Screening crystals of space group Pm that contain germanium by transverse speed of sound

Among 10 crystals of space group Pm that contain germanium, we look for one with a transverse speed of sound of 3.11 km/s, within 0.07 km/s. The transverse speed of sound is calculated for one candidate at a time with PET-OMAD-S in UPET. We already know the mean atomic mass of all candidates. The table lists it.

```
candidate     mean atomic mass (u)
PtIrSiGe                    122.00
ZrHfSiGe                     92.61
Ti3TaSi3Ge                   60.18
Si6GeSn2PbC6                 47.36
Si3Ge2SnN8                   32.88
Ge6Sn2TeSe7                  84.60
PdPtGe                      124.71
Ti3VSi3Ge                    43.93
TiPtSiGe                     85.92
Si5Ge6Sn                     57.91
```

Earlier results for crystals of space group Pm that contain germanium show that those with a higher mean atomic mass mostly have a lower transverse speed of sound. This trend guides the choice among the candidates.

1. Starting with Si3Ge2SnN8, we find a transverse speed of sound of 4.06 km/s.
2. Too high, so we move to a higher mean atomic mass. The choice is Ge6Sn2TeSe7, whose mean atomic mass is 84.60 u, and its result is 2.00 km/s.
3. A straight line through the last two results puts the target at a mean atomic mass of about 56.73 u. Of the candidates left, Si5Ge6Sn comes nearest (57.91 u), and it gives 3.00 km/s.
4. Since the value falls short, the search moves to Si6GeSn2PbC6, whose mean atomic mass of 47.36 u is lower. It gives 2.97 km/s.
5. Contrary to what the mean atomic mass suggested, Si6GeSn2PbC6 takes the result further from the target. The rule of thumb has its limits, and we carry on. Since the value falls short, the search moves to Ti3VSi3Ge, whose mean atomic mass of 43.93 u is lower. It gives 3.15 km/s.

The target of 3.11 km/s has now been reached closely enough, and this crystal ends the search after five runs.